## Finding the strain along [001] under uniaxial stress that gives VAlRe2 (F-43m) the wanted density

At which strain along [001] under uniaxial stress does the density of VAlRe2 (F-43m) come to 13.363 g/cm³, within 0.006 g/cm³? We answer this with PBEsol calculations in VASP 6.6.1. We can only run the calculation at -1.5, 0, +1.5 and +3 %.

To begin with, we calculate at 0 % and get 13.376 g/cm³. So far the result is too high. We know that stretching a crystal usually lowers its density, and that points the search toward +1.5 %. The run with +1.5 % gave 13.347 g/cm³. The target of 13.363 g/cm³ lies between the results for 0 % and +1.5 %, which are neighbouring settings, but neither is within the tolerance. The closer one is 0 %, with 13.376 g/cm³. A straight line between the two results reaches the target at about +0.7 %.